The biaxial strain in the (0001) plane needed for a set mean nearest-neighbour distance of PtSn (NiAs type)

At which biaxial strain in the (0001) plane does the mean nearest-neighbour distance of PtSn (NiAs type) reach 2.7228 Å, within 0.0020 Å? Answered by PBEsol calculations in VASP. Only -3.6, -2.4, -1.2 and 0 % are available as settings.

At 0 % the result is 2.7315 Å. The value is too high. Since stretching a crystal usually moves its atoms apart, the next setting is -1.2 %, which gives 2.7229 Å. This is within tolerance, and the search ends after two runs.